**Finding the pressure that gives Al6GaN7 (R3m) a desired band gap**

For Al6GaN7 (R3m), the pressure is sought at which its band gap comes to 2.65 eV, within 0.01 eV, by means of PBEsol calculations performed with VASP 6.6.1. Calculations are available only at 0, 5, 10 and 20 GPa, so the answer can be given only in terms of these settings.

At 10 GPa, the initial run produces 2.70 eV. This is too high, and a single run does not show in which direction the setting should move, so a second run is made at 5 GPa, giving 2.73 eV. A linear estimate from the two latest runs gives about 18.3 GPa for the target, and the nearest available setting, 20 GPa, produces 2.65 eV. The target is met at 20 GPa, where the value comes to 2.65 eV, and three runs were needed in all.